Finding the biaxial strain in the (001) plane that gives MgO (rock salt) a chosen in-plane stress

Which biaxial strain in the (001) plane gives MgO (rock salt) an in-plane stress of 3.818 GPa, within 0.900 GPa? We find out by calculation with r2SCAN+D3(BJ) in VASP 6.6.1. Only the settings -2.4, -1.2, +1.2 and +2.4 % are open to us.

The starting point is −1.2 %. There the value is −4.922 GPa. So far the value is too low. We know that more stretching needs more tensile stress. The search therefore moves to +2.4 %. The result is 7.843 GPa. A linear estimate from the last two runs points to about +1.3 %. The closest setting we can use is +1.2 %. The result there is 4.242 GPa. The result is close enough to 3.818 GPa. The search is complete after three runs.